## Finding a crystal with a given minimum direct gap among crystals that contain lead

The aim of this search is to find which of 10 crystals that contain lead has a minimum direct gap of 1.63 eV, within 0.10 eV. The minimum direct gap is calculated with BLYP in SIESTA for one candidate at a time. All structures entering these calculations had previously been relaxed with PBE.

For all candidates the mean atomic mass is available in advance, as shown below.

```json
[
  {"candidate": "BaTi2PbO6 (Pmm2)", "mean atomic mass (u)": 53.63},
  {"candidate": "Ba4Zr5PbO15 (Cmmm)", "mean atomic mass (u)": 58.10},
  {"candidate": "Mg3PbS4 (R3m)", "mean atomic mass (u)": 51.04},
  {"candidate": "Pb6SeS5 (P2/m)", "mean atomic mass (u)": 123.54},
  {"candidate": "CdPbSeS (R3m)", "mean atomic mass (u)": 107.66},
  {"candidate": "Pb4TeSeS2 (R3m)", "mean atomic mass (u)": 137.44},
  {"candidate": "Al2SnPbO6 (R3)", "mean atomic mass (u)": 47.59},
  {"candidate": "Sn2Pb3Se3S2 (R-3m)", "mean atomic mass (u)": 116.01},
  {"candidate": "SrZr2PbO6 (P4/mmm)", "mean atomic mass (u)": 57.33},
  {"candidate": "HfPb3F10 (Pmmm)", "mean atomic mass (u)": 70.72}
]
```

Among crystals that contain lead, earlier results show that those with a higher mean atomic mass mostly have a smaller minimum direct gap. This trend guided the choice of candidates. For Sn2Pb3Se3S2, the first candidate, the minimum direct gap is 0.28 eV. The value falls short of the target, and the search therefore moves to a lower mean atomic mass. For HfPb3F10, with a mean atomic mass of 70.72 u, the result is 3.54 eV. A straight line through the last two results puts the target at a mean atomic mass of about 97.25 u. Of the remaining candidates, CdPbSeS comes nearest, with 107.66 u, and it gives 1.32 eV. At this point the search comes to an end without a match. Taken together, the results so far and the rule that guided the search place the wanted crystal at a mean atomic mass between 70.72 u and 107.66 u, yet none of the candidates not yet tried falls in that interval. The closest result was that of CdPbSeS, at 1.32 eV.